In this section, the strain along [100] under uniaxial stress was sought at which the density of Ba3Ti2SnO9 (Cmmm) reached 6.393 g/cm³ to within 0.008 g/cm³. The runs were made with PBE in the unnamed code. Calculations could be performed at -2.4, -1.2, 0, +1.2 and +2.4 %, and at these settings alone.

At +1.2 %, the first calculation yielded 6.275 g/cm³. So far the result had been too low. It is known that stretching a crystal usually lowers its density. The search therefore moved to 0 %, and this gave 6.317 g/cm³. A straight line through the last two runs reached the target at about −2.2 %. The nearest available setting was −2.4 %, which gave 6.397 g/cm³. With this value inside the tolerance, the search was complete after three runs.